**On the biaxial strain in the (001) plane needed for a given mean nearest-neighbour distance in SrSi2 (I4_1/amd)**

At which biaxial strain in the (001) plane does the mean nearest-neighbour distance of SrSi2 (I4_1/amd) reach 2.6108 Å, within 0.0004 Å? Calculations with PBEsol in SIESTA answer this. Runs could be performed at -0.75, 0, +0.75 and +1.5 % and at no other settings.

The search begins at 0 %, which gives 2.6084 Å.

Here the value was too low, and stretching a crystal usually moves its atoms apart. The next setting chosen on that basis was +0.75 %, giving 2.6111 Å.

The result falls within the tolerance, which concluded the search.